Screening carbon interstitials for a wanted defect formation energy

Among 12 carbon interstitials, one with a defect formation energy of 1.612 eV (tolerance 0.100 eV) is sought. Each candidate is calculated in turn with PBE in the unnamed plane-wave code.

Each candidate's maximum shift of a host atom, taken from earlier calculations, is listed below.

```
candidate,crystal structure,defect,max. shift of a host atom (Å)
Ti,hcp,"C interstitial, cell of 37 atoms",0.054
Zr2Al,I4/mcm,"C interstitial, cell of 25 atoms",0.263
TiSi,Pnma,"C interstitial, cell of 33 atoms",0.173
BaEuSi4,P-3m1,"C interstitial, cell of 25 atoms",0.697
Ge,R-3,"C interstitial, cell of 33 atoms",0.858
Ta4Co2N,Fd-3m,"C interstitial, cell of 29 atoms",0.091
TaC,P6_3mc,"C interstitial, cell of 37 atoms",0.307
HfTa2Mo2C5,C2/m,"C interstitial, cell of 31 atoms",0.348
Be12Pt,I4/mmm,"C interstitial, cell of 53 atoms",0.533
LaY,R3m,"C interstitial, cell of 25 atoms",0.111
AlIr,P3m1,"C interstitial, −3% biaxial strain in the (0001) plane, cell of 33 atoms",0.189
FeNiPt,Cm,"C interstitial, cell of 37 atoms",0.153
```

The choice is guided by earlier results for carbon interstitials: a larger maximum shift of a host atom mostly means a higher defect formation energy.

The first candidate is the C interstitial in Ti, with a defect formation energy of -1.729 eV.

Too low, hence the C interstitial in Be12Pt, with maximum shift of a host atom 0.533 Å, which is larger. It gives 3.128 eV.

A linear estimate places the target near a maximum shift of a host atom of 0.383 Å. Of the remaining candidates, the C interstitial in HfTa2Mo2C5 (0.348 Å) is closest and yields 4.257 eV.

The rule of thumb fails for the C interstitial in HfTa2Mo2C5: its result is further from the target. Maximum shift of a host atom does not settle it, so the search continues. To come down, the search turns to a smaller maximum shift of a host atom: the C interstitial in LaY (maximum shift of a host atom 0.111 Å) yields -0.503 eV.

The last two results, joined by a straight line, point to a maximum shift of a host atom near 0.216 Å. The C interstitial in AlIr, at 0.189 Å, comes nearest and gives 1.745 eV.

By a straight line through the last two results, the target lies at a maximum shift of a host atom of about 0.184 Å, so the C interstitial in TiSi (0.173 Å) is next: 1.657 eV.

This matches 1.612 eV within the tolerance, so this crystal is the one looked for.